Using GPAW with HSE06@PBE, runs at several settings were made to find the biaxial strain in the (010) plane at which the minimum direct gap of Ga3In2As3P2 (Cm) is 1.22 eV, within 0.01 eV. For the structures, I used geometries that had been relaxed earlier with PBEsol. Only the settings 0, +0.5, +1 and +1.5 % were available for the runs.

A first run was made at +1.5 % and gave 0.93 eV. A value below the target was obtained in the first run, which used a setting at one end of the range. The search is therefore continued on the one remaining side, with +0.5 %. The result is 1.13 eV. Drawing a straight line through the last two results, the target would be reached at about +0.05 %. The closest setting available is 0 %, and it gives 1.22 eV. This value is sufficiently close to the target, and so no further runs were needed.